## Data on GePbCS (P3m1): mean nearest-neighbour distance versus biaxial strain in the (0001) plane

At which biaxial strain in the (0001) plane does the mean nearest-neighbour distance of GePbCS (P3m1) come to 2.291 Å, within 0.001 Å? The question was answered with PBE+D3(BJ) calculations carried out in VASP. Runs are available at -1.5, -1, -0.5 and 0 % and at no other settings, which means the setting in question can only be one of these.

A first calculation at −1 % yields 2.287 Å. It is known that stretching a crystal usually moves its atoms apart. With the current value too low, this pointed the search toward 0 %, and the run there gave 2.296 Å. A straight line through the last two runs reaches the target at about −0.56 %, so the nearest available setting, −0.5 %, is taken next and gives 2.291 Å. This satisfies the tolerance, and the search is complete.